Finding the strain along [010] under uniaxial stress that gives TaNbAsP (Pmm2) a chosen volume per atom

Using GPAW with PBEsol, we search for the strain along [010] under uniaxial stress at which TaNbAsP (Pmm2) reaches a volume per atom of 16.293 Å³, within 0.007 Å³. Calculations are available only at the following settings: -1.6, -0.8, 0, +0.8 and +1.6 %.

A first run at −1.6 % yields 16.240 Å³. The value so far is too low. Since stretching a crystal usually gives it more volume, the next setting should lie on the side this indicates, so we try 0 %. It gives 16.308 Å³. One of the runs at −1.6 % and 0 % is above the target and the other below, so −0.8 %, between them, comes next. It gives 16.274 Å³. Neither −0.8 % nor 0 % reaches 16.293 Å³ within the tolerance, although the target lies between their results and no setting lies between them. We therefore report 0 %, with 16.308 Å³, as the closest. Linear interpolation suggests the target would be met at about −0.35 %.